The question here is at which strain along [010] under uniaxial stress the minimum direct gap of Si2GeN4 (Cc) comes within 0.006 eV of 3.294 eV. I answered it with LDA calculations in CP2K 2026.2. I had relaxed the crystal structures with PBE before these calculations. The answer has to come from runs at -0.5, 0, +0.5 and +1 %, as I cannot run at any other setting.

I started at 0 %, which gives 3.383 eV.

That is too high, and one run does not show which way to go, so I made a second run at +0.5 %. It gives 3.343 eV.

Drawing a straight line through the last two points puts the target at about +1.11 %. At +1 %, the closest available setting, the result is 3.297 eV.

With this result the search is finished, after three runs in total.